The mean nearest-neighbour distance of GeBiSbSe4 (single layer) depends on the share of Sb replaced by As. The setting at which it reaches 2.7453 Å, within 0.0040 Å, is located here by calculations with SevenNet-l3i5+D3(BJ) in SevenNet. It should be understood that results can be obtained solely at 0, 33.3, 66.7 and 100 %.

The search begins at 66.7 %, where the value obtained is 2.7338 Å. The value falls short of the target. One run alone does not indicate the direction of change, so a further run follows at 33.3 %, giving 2.7472 Å. The deviation from the target is within the tolerance, and the search ends here. If one interpolates between the runs, the setting for exactly 2.7453 Å is about 38.0 %.